Among 15 films that contain bismuth, we look for an ionisation energy of 4.73 eV, within 0.04 eV. Calculations with PBE in GPAW test the candidates one after another. Structure relaxation was done separately, with PBEsol.

The band gap of every candidate is known from earlier calculations. Here they are.

```
candidate            crystal structure                     film  band gap (eV)
NaBiSeS(11-20)                     R3m                    6.1 Å           0.72
AlGaBi2(11-20)                    P3m1                   11.2 Å           0.46
Al2BiAs(11-20)                    P3m1                    8.5 Å           1.04
Na2BiSbS4(11-20)                     –   8 Å, Sb at the surface           1.73
BiSbSe3(010)                        Cc                   11.2 Å           0.89
CdBiBrO2(010)                   P2_1/m                    4.2 Å           3.07
In5Bi2Sb3(110)                       –  12 Å, Bi at the surface           0.51
Bi3SbTe3Se3(010)                    Cm                    4.2 Å           1.33
Mg5Si5Bi2As8(11-20)                  –  10 Å, Bi at the surface           0.26
Y2ScBiN4(11-20)                      –   8 Å, Bi at the surface           1.30
NaBiS2(010)                       Fdd2                    8.7 Å           0.91
Bi2Sb2Te3S3(010)                    Cm                    4.1 Å           1.47
AgBiS2(11-20)                     R-3m                    8.3 Å           1.72
Ga2BiSb(110)                         –   9 Å, Sb at the surface           0.36
BiSI(010)                         Pnma                    6.2 Å           1.37
```

The choice is guided by earlier results. In films that contain bismuth, a larger band gap mostly comes with a higher ionisation energy.

For BiSI(010), the first candidate, the calculation gives 5.18 eV. Too high. We move to a smaller band gap and pick NaBiS2(010) (0.91 eV). The result is 4.74 eV. It meets the tolerance. This crystal is the answer, found after two runs.